The question for C (P6_3/mmc) is at which pressure its lattice parameter a reaches 2.4608 Å, within 0.0007 Å. We answer it with rev-vdW-DF2 calculations in Quantum ESPRESSO 7.5. The setup allows runs at 0, 2, 4 and 8 GPa only, and nothing in between.

A first run at 0 GPa yields 2.4651 Å. Our current value was too high. Physics helps here: pressure usually shortens the lattice parameters. That fixes the side of the next setting, 4 GPa, and the run there gave 2.4572 Å. The last two runs define a straight line that crosses the target at about 2.2 GPa. At 2 GPa, the closest setting we can use, the result is 2.4610 Å. That result falls inside the tolerance, and the search ends after three runs.